### Finding a target longitudinal speed of sound among crystals that contain arsenic

We search among 13 crystals that contain arsenic for one with a longitudinal speed of sound of 4.298 km/s. A difference of 0.060 km/s is allowed. Each candidate is calculated in turn with PET-OMAD-S in UPET. For each candidate, earlier calculations provide the volume per atom. The following table collects them.

```
candidate     structure  volume per atom (Å³)
GaIn3As3N            Pm                 23.20
AlGa7As6N2           R3                 17.94
AlIn5As2N4           Cm                 18.24
VAs           NiAs type                 14.68
Ga2SbAs            P3m1                 25.56
Li4Mg3ZnAs4       P-43m                 18.80
Cd2Sn2As3P           C2                 27.20
AlIn3As4          P-43m                 26.80
BaMg2SbAs          C2/m                 28.97
AlGaAsP      I2_12_12_1                 21.50
Y2AsP            P4/mmm                 22.93
Ga2InAs3           P3m1                 24.57
InBAs2              R3m                 20.35
```

For crystals that contain arsenic, earlier results link volume per atom and longitudinal speed of sound. Where the volume per atom is larger, the longitudinal speed of sound is mostly lower. This helps us pick candidates.

We start with BaMg2SbAs. The result is 4.211 km/s.

This lies below the target. So we move to a smaller volume per atom. Cd2Sn2As3P has 27.20 Å³ and gives 4.027 km/s.

This goes against our guide. The result for Cd2Sn2As3P is further from the target. Clearly the volume per atom does not decide everything. The search goes on. With the result below the target, the search moved to Ga2SbAs, whose volume per atom is smaller at 25.56 Å³, and obtained 4.091 km/s.

A linear estimate through the two most recent results gives a volume per atom of about 20.26 Å³. Of the candidates still available, InBAs2 lies nearest at 20.35 Å³, and its result is 4.463 km/s.

The straight line through the last two results reaches the target at a volume per atom of about 22.66 Å³, and Y2AsP (22.93 Å³) is closest among those left. It gives 5.297 km/s.

The rule of thumb did not work for Y2AsP. Its result lies further from the target. The volume per atom is only part of the story. We go on. Since the result exceeds the target, the next choice is Ga2InAs3, whose volume per atom of 24.57 Å³ is larger. It yields 4.301 km/s.

This crystal meets the target of 4.298 km/s. The search ends after six runs.